Matching a chosen band gap within crystals of space group R-3 that contain oxygen

Which of these 13 crystals of space group R-3 that contain oxygen comes to a band gap of 2.7 eV within 0.2 eV? Candidates are taken one at a time, with WC calculations in Quantum ESPRESSO 7.5. The crystal structures had been relaxed beforehand with PBEsol.

Each candidate's mean atomic mass is already on hand and is given in the table below.

```
candidate  mean atomic mass (u)
Li2TaSbO6                 41.26
Li8ZrO6                   16.18
ScAlIn2O6                 39.76
Li8HfO6                   22.00
MgTiO3                    24.03
NaBiO3                    55.99
AlRuBi2O6                 64.20
Li8SnO6                   18.01
Na2WSnO6                  44.45
Al2O3                     20.39
AgBiO3                    72.97
Li2NbOsO6                 39.30
Na8HfO6                   30.56
```

Among crystals of space group R-3 that contain oxygen, a higher mean atomic mass has mostly gone with a smaller band gap in earlier results. The search uses this as a guide. The first candidate is Li8ZrO6, and its band gap comes out as 5.0 eV. As the result is above the target, the next candidate should have a higher mean atomic mass. Li2NbOsO6, at 39.30 u, comes out at 0.0 eV. By a linear estimate the target sits at a mean atomic mass of about 26.82 u, so the next candidate is MgTiO3, with 24.03 u, the nearest of those left. Result: 3.6 eV. A straight line through the last two results puts the target at a mean atomic mass of about 27.85 u. Of those left, Na8HfO6 (30.56 u) is nearest, and it gives 2.6 eV. That matches the target of 2.7 eV. Search closed after four runs.